This entry searches 12 crystals of space group Cm that contain arsenic for one whose minimum direct gap is 2.375 eV to within 0.050 eV. Candidates are calculated one after another with HSE06@PBE, using GPAW. Atomic positions and cells were taken from a prior relaxation with PBEsol. The candidates are listed below together with their known mean atomic mass.

| candidate | mean atomic mass (u) |
|---|---|
| Al3InAs4 | 61.9 |
| Al2In3As2P3 | 64.1 |
| AlB5As2P4 | 29.6 |
| GaAl3As4 | 56.3 |
| Tl3AsSe2S | 125.4 |
| Al2SbAs | 62.7 |
| Ga5InAs2P4 | 61.4 |
| RbKY2Cd2As4 | 82.7 |
| Al2Ga3AsP4 | 46.2 |
| Al4GaAs5 | 55.2 |
| Al2AsP | 40.0 |
| Al7As2P3N2 | 32.8 |

Among crystals of space group Cm that contain arsenic, a higher mean atomic mass has generally gone together with a smaller minimum direct gap in earlier results, which helps to decide which candidate to try. The search opens with Al2Ga3AsP4, for which the result is 2.576 eV. That is too high, so a crystal with a higher mean atomic mass is chosen next: Al4GaAs5, whose mean atomic mass is 55.2 u. It gives 2.393 eV. This result lies within the tolerance, and the crystal is the one sought.